# Selecting a crystal with a target basal-plane lattice thermal conductivity at 300 K from crystals that contain beryllium

This section seeks, among 9 crystals that contain beryllium, a crystal whose basal-plane lattice thermal conductivity at 300 K equals 11.12 W/(m K) to within 2.00 W/(m K), with each candidate calculated in turn using r2SCAN as implemented in VASP 6.6.1. For all candidates the mean atomic mass is known in advance, as the following table shows.

| candidate | structure | mean atomic mass (u) |
|---|---|---|
| NaBeP | P6_3/mmc | 20.99 |
| CsBe4P3 | P4/mmm | 32.74 |
| Be4Te3Se | P-4m2 | 62.23 |
| NaBeAs | P6_3/mmc | 35.64 |
| Be2SeS | I-42d | 32.26 |
| BeO | wurtzite | 12.51 |
| NaBeBi | P6_3/mmc | 80.33 |
| NaBeSb | P6_3/mmc | 51.25 |
| LiBeSb | P6_3mc | 45.90 |

Previous results for crystals that contain beryllium suggest an opposing trend: where the mean atomic mass is higher, the basal-plane lattice thermal conductivity at 300 K is mostly lower, and the search draws on this.

1. The search begins with NaBeAs, whose basal-plane lattice thermal conductivity at 300 K comes out as 17.29 W/(m K).
2. Since this is too high, a crystal with a higher mean atomic mass is taken next: NaBeSb, with a mean atomic mass of 51.25 u, which gives 10.54 W/(m K).

This crystal is therefore the one that was sought, and the search ends here.